We ask at which pressure the product of resistivity and mean free path of LaC2 (I4/mmm) reaches 11.433 ×10⁻¹⁶ Ω m², within 0.060 ×10⁻¹⁶ Ω m², and answer this with PBEsol calculations in SIESTA. Runs are available at 0, 4, 8 and 12 GPa and at no other settings.

A first run at 0 GPa returns 12.135 ×10⁻¹⁶ Ω m². Because the first run was already at a limit of the range and came out too high, the remaining choices all fall on one side. 4 GPa was next in line and produced 11.930 ×10⁻¹⁶ Ω m². A straight line through the last two runs reaches the target at about 13.7 GPa. The nearest available setting is 12 GPa, which gives 11.314 ×10⁻¹⁶ Ω m². The runs at 4 GPa and 12 GPa bracket the target. At 8 GPa, in between them, we obtain 11.602 ×10⁻¹⁶ Ω m². The target of 11.433 ×10⁻¹⁶ Ω m² is bracketed by the results for 8 GPa and 12 GPa, adjacent settings, but both miss the tolerance. The best available choice is 12 GPa, giving 11.314 ×10⁻¹⁶ Ω m². Drawing a straight line between the two results, the target would be reached at about 10.3 GPa.